Finding the share of Rb replaced by Cs that gives RbH (rock salt) a target density

At what share of Rb replaced by Cs does RbH (rock salt) reach a density of 3.430 g/cm³, to within 0.040 g/cm³? Calculations with r2SCAN in the unnamed code can settle this. The settings available are 0, 25, 50, 75 and 100 %. No other values can be run.

A first calculation at 75 % comes out at 3.236 g/cm³. This falls short of the target. To find out which way to move, the next run is at 50 %, and it comes out at 3.044 g/cm³. That step went the wrong way, so the next run is on the other side, at 100 %. It gives 3.426 g/cm³. That meets the target within the tolerance, and the search ends here.